# Finding a crystal with a chosen net spin moment per atom among crystals of space group P4/mmm

We search 9 crystals of space group P4/mmm for a net spin moment per atom of 0.507 μB, allowing 0.060 μB either way. One candidate at a time, the net spin moment per atom is calculated with PBEsol in Quantum ESPRESSO 7.5. The crystal structures had been relaxed beforehand with PBE. From earlier calculations, we already know the density of states near the Fermi level of each candidate. The table below lists these values.

```json
[
  {"candidate": "Al2CoCu", "DOS within 0.2 eV of the Fermi level (states/eV per atom)": 0.46},
  {"candidate": "Al2CoRh", "DOS within 0.2 eV of the Fermi level (states/eV per atom)": 0.39},
  {"candidate": "FePt", "DOS within 0.2 eV of the Fermi level (states/eV per atom)": 0.68},
  {"candidate": "MnAl2Ni", "DOS within 0.2 eV of the Fermi level (states/eV per atom)": 0.48},
  {"candidate": "Ca2NbFeO6", "DOS within 0.2 eV of the Fermi level (states/eV per atom)": 0.29},
  {"candidate": "FeNi", "DOS within 0.2 eV of the Fermi level (states/eV per atom)": 0.63},
  {"candidate": "FePd", "DOS within 0.2 eV of the Fermi level (states/eV per atom)": 0.70},
  {"candidate": "Cr6PdRuN2", "DOS within 0.2 eV of the Fermi level (states/eV per atom)": 1.09},
  {"candidate": "Mn3Zn2Tl", "DOS within 0.2 eV of the Fermi level (states/eV per atom)": 0.68}
]
```

Earlier results show that, for crystals of space group P4/mmm, the net spin moment per atom is mostly larger where the density of states near the Fermi level is higher. This is the rule we use to pick candidates.

Our first calculation is for Al2CoCu, with a result of 0.083 μB. That is too low, so next we take a crystal with a higher density of states near the Fermi level: FeNi, whose density of states near the Fermi level is 0.63 states/eV per atom. It gives 1.647 μB. Drawing a straight line through the last two results, we expect the target near a density of states near the Fermi level of 0.51 states/eV per atom. The closest remaining candidate is MnAl2Ni, at 0.48 states/eV per atom, which gives 0.543 μB. With that, this crystal meets the target of 0.507 μB, and no further candidates need checking.